## Screening crystals that contain gallium by band gap

This search covers 11 crystals that contain gallium. The goal is a band gap of 1.309 eV, within 0.040 eV. Each candidate is calculated in turn with MS2 in VASP. Before these calculations, all structures had been relaxed with LDA. The table below gives the known mean atomic mass of every candidate.

<table>
<tr><th>candidate</th><th>structure</th><th>mean atomic mass (u)</th></tr>
<tr><td>Ga3In2As3P2</td><td>R3m</td><td>72.55</td></tr>
<tr><td>Ga3In2Bi2As3</td><td>R3m</td><td>108.15</td></tr>
<tr><td>AlGa3In2Sb6</td><td>Pm</td><td>99.70</td></tr>
<tr><td>Ga5Sb2As3</td><td>I-4m2</td><td>81.69</td></tr>
<tr><td>AlGa4InSb6</td><td>Pm</td><td>95.94</td></tr>
<tr><td>GaInSb2</td><td>P3m1</td><td>107.02</td></tr>
<tr><td>GaInP2</td><td>P3m1</td><td>61.62</td></tr>
<tr><td>GaInAs2</td><td>P3m1</td><td>83.60</td></tr>
<tr><td>AlGa2In3Sb6</td><td>Pm</td><td>103.45</td></tr>
<tr><td>Ga2HgAs2</td><td>Cmmm</td><td>97.98</td></tr>
<tr><td>GaInBi2O6</td><td>P-3m1</td><td>69.85</td></tr>
</table>

Among crystals that contain gallium, a higher mean atomic mass usually goes with a smaller band gap. The search uses this to pick the next candidate.

First, Ga3In2As3P2 is calculated. It gives 0.970 eV.

The result is below the target. The next candidate should have a lower mean atomic mass. That is GaInP2, at 61.62 u, which gives 1.320 eV.

This matches the target of 1.309 eV within the tolerance. The search ends with this crystal.